The question addressed here is at which pressure the lattice parameter a of Pt3Sn (Cu3Au type) reaches 3.9749 Å, within 0.0030 Å, and it is answered by PBEsol calculations in VASP. Calculations are available only at 0, 3, 6, 9 and 12 GPa, so the answer can be given only in terms of these settings.

The first run, at 0 GPa, gives 4.0065 Å.

It is established that pressure usually shortens the lattice parameters. As the value found up to this point is too high, the search continued at 6 GPa, where the calculation gave 3.9741 Å.

The result is thus within the tolerance, which concludes the search after two runs.